Using MACE with MACE-MPA-0, several runs were made to find the strain along [001] under uniaxial stress at which Fe2Ni2PdPt3 (Pmm2) has a mean nearest-neighbour distance of 2.631 Å, allowing a difference of 0.001 Å. No settings other than -2.4, -1.6, -0.8 and 0 % can be used in the calculations.

Starting at 0 %, the calculated value is 2.637 Å. Because stretching a crystal usually moves its atoms apart, and the value at this point is too high, it makes sense to move to -1.6 %. This run gave 2.624 Å. From the last two runs, a straight line would reach the target near -0.74 %. Since the nearest available setting is -0.8 %, the next run uses it and gives 2.631 Å. The result is within the tolerance, so the search is complete after three runs.